# Matching a wanted effective hole mass among crystals that contain aluminium

To find an effective hole mass of 0.812 mₑ, within 0.020 mₑ, among 10 crystals that contain aluminium, we calculate the effective hole mass of single candidates in turn, with HISS in the unnamed plane-wave code. The crystal structures used here had been relaxed beforehand with HSE06.

Below is the band gap of each candidate, taken from earlier calculations.

```
candidate             structure  band gap (eV)
LuAlO3         cubic perovskite            5.5
Al2Ga3SbP4                  R3m            0.9
ZnAlPS                      R3m            3.4
Al3AgAs2Te2               P-4m2            1.8
LaLuAl2O6                P4/mmm            5.5
Al6Ag2As3PTe4              Fmm2            1.7
LaLu3Al4O12               Im-3m            5.5
La3LuAl4O12               Im-3m            5.6
Al6Ag2AsP3Te4              Fmm2            1.5
Al3AgAsPTe2          I2_12_12_1            1.6
```

A useful guide comes from earlier results for crystals that contain aluminium. Those with a larger band gap mostly have a larger effective hole mass, so we pick candidates with this in mind.

1. Starting with LuAlO3, we obtain 0.730 mₑ.
2. The value lies below the target. Moving to a larger band gap, we calculate La3LuAl4O12, whose band gap is 5.6 eV, and get 0.807 mₑ.

The search is finished, since this crystal comes close enough to 0.812 mₑ. It took two runs.